**Setting the mean nearest-neighbour distance of HfO2 (Pnma) by varying the biaxial strain in the (010) plane**

We ask at which biaxial strain in the (010) plane the mean nearest-neighbour distance of HfO2 (Pnma) reaches 2.110 Å, within 0.003 Å. We answer this with MACE-MPA-0+D3(BJ) calculations in MACE. Calculations are available only at -2, -1, 0, +1 and +2 %.

Our first run uses 0 % and returns 2.130 Å.

The result to date is too high. The next step follows from the fact that stretching a crystal usually moves its atoms apart. Setting −1 % gives 2.111 Å. This agrees with the target within the tolerance, and the search ends.